Among 12 crystals that contain tellurium, which one has a transverse speed of sound of 2.224 km/s, within 0.030 km/s? We calculate the transverse speed of sound one candidate at a time with r2SCAN in the unnamed code. The table below gives the mean atomic mass, which we already have for each candidate.

```
candidate        structure  mean atomic mass (u)
NaLiTe              P4/nmm                  52.5
ZnHg2Te3              Imm2                 141.6
Mg6TeSe5              P3m1                  55.7
AgInTe2              P-4m2                 119.5
OsTeSe              Pmn2_1                 132.3
GaAg2BTe4              I-4                 100.8
AgInTe2              I-42d                 119.5
Zn3CdTe2Se2           Fmm2                  90.2
MgTe           zinc blende                  76.0
HgTe                P3_221                 164.1
MgGa2TeSe3              P1                  75.5
Cu2HgSiTeSeS2           Cm                  78.3
```

For crystals that contain tellurium, earlier results show that the mean atomic mass and the transverse speed of sound mostly move in opposite directions, with a higher mean atomic mass going along with a lower transverse speed of sound, and that guides the search.

1. The first candidate is Cu2HgSiTeSeS2, with a transverse speed of sound of 2.039 km/s.
2. The value is too low. The next choice is therefore Mg6TeSe5, which has a lower mean atomic mass of 55.7 u, and its result is 2.210 km/s.

That settles it: this crystal is the one we were looking for.